Screening point defects in crystals that contain oxygen for a given defect formation energy

The aim is to find, among 10 point defects in crystals that contain oxygen, one with a defect formation energy of 5.320 eV, to within 0.300 eV. Candidates are calculated one after another with PBE, using VASP.

Earlier calculations give the following values of outward shift of the neighbours for the candidates.

\begin{tabular}{lrrr}
\hline
candidate & crystal structure & defect & mean outward shift of neighbours (Å) \\
\hline
LaYAl2O6 & R32 & Y vacancy, cell of 39 atoms & 0.23 \\
MgZn4O5 & Cm & Zn vacancy (site 4 of 4), cell of 29 atoms & 0.22 \\
Mg2TiGeO6 & R3 & O vacancy (site 1 of 2), cell of 39 atoms & 0.06 \\
Ga2SiO5 & Pnma & Ga vacancy (6-fold site), cell of 31 atoms & 0.20 \\
Ti2SnPb3O9 & Pm & Pb vacancy (site 3 of 3), cell of 29 atoms & 0.22 \\
Zr2SiGeO8 & I-4 & O vacancy (next to 1 Si), cell of 23 atoms & -0.20 \\
MgZnO2 & R3m & Zn-on-Mg antisite, +3\% biaxial strain in the (0001) plane, cell of 28 atoms & 0.02 \\
Ti2MnNiO6 & R3 & Ti vacancy (3-fold site), cell of 39 atoms & 0.26 \\
BaSrTi2O6 & Amm2 & O vacancy (site 2 of 4), cell of 29 atoms & 0.12 \\
MgAu2SiO4 & P-3m1 & Au vacancy, cell of 31 atoms & -0.56 \\
\hline
\end{tabular}

Among point defects in crystals that contain oxygen, a larger outward shift of the neighbours has mostly gone with a higher defect formation energy in earlier results. The search uses this to pick candidates.

For the Zn-on-Mg antisite in MgZnO2, the first candidate, the result is 2.411 eV.

Too low, so a larger outward shift of the neighbours is wanted next. The Ti vacancy in Ti2MnNiO6, with 0.26 Å, gives 6.185 eV.

The linear estimate from the last two results is an outward shift of the neighbours of about 0.20 Å. The closest remaining candidate is the Ga vacancy in Ga2SiO5 (0.20 Å). It gives 9.778 eV.

Against expectation, the result for the Ga vacancy in Ga2SiO5 is further off. So more than the outward shift of the neighbours matters, and we keep searching. Since the value lies above the target, we take the O vacancy in Mg2TiGeO6, whose outward shift of the neighbours is smaller at 0.06 Å. Its result is 4.349 eV.

A straight line through the last two results puts the target at an outward shift of the neighbours of about 0.09 Å. Of the crystals left, the O vacancy in BaSrTi2O6 comes nearest, at 0.12 Å, and gives 5.362 eV.

So this crystal meets the target 5.320 eV, and no further candidates need to be checked.